## Finding the share of Si replaced by Ge that gives Ni2PtIrSi4 (Pm) a chosen lattice parameter a

Our task is to find the share of Si replaced by Ge at which Ni2PtIrSi4 (Pm) has a lattice parameter a of 5.2804 Å, within 0.0010 Å. Calculations with MACE-MPA-0, run in MACE, will answer it. Only the settings 0, 6.25, 12.5 and 25 % are open to calculation, and no values in between can be tried.

The search opens with a run at 6.25 %, which gives 5.2629 Å. We are below the target, and one run cannot show the way. A second run, at 0 %, gives 5.2590 Å. The result moved the wrong way, so the next run is at 12.5 %, in the opposite direction. It gives 5.2682 Å. Drawing a straight line through the last two results, we expect the target at roughly 29.1 %. We run at 25 %, the closest available setting, and obtain 5.2804 Å. This meets the tolerance, and no further runs are needed.

For reference, every run from the steps above is collected in the following table, in the order in which it was made.

```
share replaced (%)   a (Å)
6.25                5.2629
0                   5.2590
12.5                5.2682
25                  5.2804
```